We seek the share of As replaced by Sb at which Al3GaAs3P (Pm) has a lattice parameter b of 3.9714 Å, to within 0.0100 Å. The lattice parameter b is calculated with PET-OMAD-S using UPET. Consider only 0, 33.3, 66.7 and 100 %, since runs at any other setting are not possible here.

We begin at 66.7 % and obtain 4.1157 Å. Too high. To learn which way to move, a second run follows at 100 %, giving 4.1981 Å.

The line through the two most recent results meets the target at roughly 8 %. Rounded to an available setting, this is 0 %, giving 3.9656 Å. Since this agrees with the target 3.9714 Å within the tolerance, the search stops here.